## Crystals of two elements: selection of a crystal with a given maximum zone-centre phonon frequency without LO shift

For 10 crystals of two elements, the task is to find one whose maximum zone-centre phonon frequency without LO shift equals 619.2 cm⁻¹ within 20.0 cm⁻¹, by calculating the maximum zone-centre phonon frequency without LO shift of single candidates in VASP with rev-vdW-DF2. The mean nearest-neighbour distance of each candidate is known from earlier calculations and is listed below.

```
candidate	mean nearest-neighbour distance (Å)
ZrN (NiAs type)	2.29
PtS2 (CdI2 type)	2.40
GaSe (R3m)	2.47
SrBr2 (rutile)	3.03
SnSe (Cmcm)	2.74
ReTe2 (Pa-3)	2.69
HgTe (zinc blende)	2.86
HgCl (I4/mmm)	2.48
TaSe2 (CdI2 type)	2.61
BN (Fmm2)	1.45
```

In earlier results for crystals of two elements, the mean nearest-neighbour distance and the maximum zone-centre phonon frequency without LO shift mostly move in opposite directions: a larger mean nearest-neighbour distance goes with a lower maximum zone-centre phonon frequency without LO shift. This trend is used in selecting the next candidate.

A first calculation for HgCl gave a maximum zone-centre phonon frequency without LO shift of 254.7 cm⁻¹.

As the last result is too low, ZrN, with a smaller mean nearest-neighbour distance (2.29 Å), was calculated next and gave 629.9 cm⁻¹.

With this result inside the tolerance, the search among the crystals was concluded after two runs.